### Setting the isotopically pure lattice thermal conductivity at 300 K of B2SbAs (R3m) by adjusting the pressure

Problem: find the pressure for which the isotopically pure lattice thermal conductivity at 300 K of B2SbAs (R3m) is 369.58 W/(m K), within 3.00 W/(m K). Method: calculations with PET-OMat-S, carried out in UPET. We are restricted to runs at 0, 2, 4 and 8 GPa.

The first run, at 0 GPa, gives 312.28 W/(m K). Next comes 2 GPa, which gives 330.54 W/(m K). It is chosen because the first run, made at the extreme setting, gave a value that was too low, so only settings on the opposite side are left to try. A straight line through the last two runs reaches the target at about 6.3 GPa. The nearest available setting is 8 GPa, which gives 370.02 W/(m K). Since this value lies within the tolerance, no further run is needed.